# The elastic constant C44 across crystals of space group P4/mmm and the search for a target value

We search 11 crystals of space group P4/mmm for one with an elastic constant C44 of 110.55 GPa to within 2.00 GPa. Candidates are calculated one after another using EAM in LAMMPS. Values of the mean nearest-neighbour distance are already available for all candidates from earlier calculations and are summarized in the following table.

```
candidate   mean nearest-neighbour distance (Å)
FeCoNi2                                   2.505
Fe6AgPt                                   2.573
FeNi2Pd                                   2.585
CoPt                                      2.615
Fe6CoPt                                   2.455
CoCuAg2                                   2.720
Fe6Pd5Pt                                  2.639
FeAg                                      2.762
Fe2CoNi4Pd                                2.516
Fe3Co4Ni5                                 2.506
TiTaCo6                                   2.593
```

In crystals of space group P4/mmm, as earlier results show, those with a larger mean nearest-neighbour distance mostly have a lower elastic constant C44. The search is directed accordingly.

We start with CoCuAg2, which gives 65.21 GPa. Because this is too low, the search moves to FeCoNi2, a crystal with a smaller mean nearest-neighbour distance of 2.505 Å. Its result is 109.93 GPa. The search thus ends with this crystal, which meets the target within the tolerance.